**Screening crystals that contain silver for a target formation energy**

This search covers 10 crystals that contain silver. The target is a formation energy of -1.736 eV/atom, with a tolerance of 0.070 eV/atom, and I calculate the candidates singly with r2SCAN in VASP. I start from earlier calculations, which give the mean nearest-neighbour distance for every candidate:

| candidate | structure | mean nearest-neighbour distance (Å) |
|---|---|---|
| Ba2LaAg3O7 | Pmmm | 2.218 |
| SrAgCO3F | P-6m2 | 1.800 |
| CuAgHgGeS4 | I-4 | 2.332 |
| In2Ag9Sn | P-3m1 | 2.955 |
| HfCuAgHgS4 | I-4 | 2.379 |
| CsRbAgBiCl6 | F-43m | 2.909 |
| Al12CuAgIr2 | P3m1 | 2.532 |
| CdAg2SiTe4 | Ama2 | 2.650 |
| In3AgAs2Te2 | P-4m2 | 2.704 |
| Al3Cu3Ag2 | C2/m | 2.550 |

To choose the next candidate, I relied on earlier results for crystals that contain silver: in these, a larger mean nearest-neighbour distance mostly comes with a higher formation energy.

I started with SrAgCO3F. Its formation energy comes out as -2.018 eV/atom.

The value is too low. So the next pick is Ba2LaAg3O7, whose mean nearest-neighbour distance is larger, at 2.218 Å. It gives -1.775 eV/atom.

This crystal is the one that matches the target of -1.736 eV/atom, so the search is complete.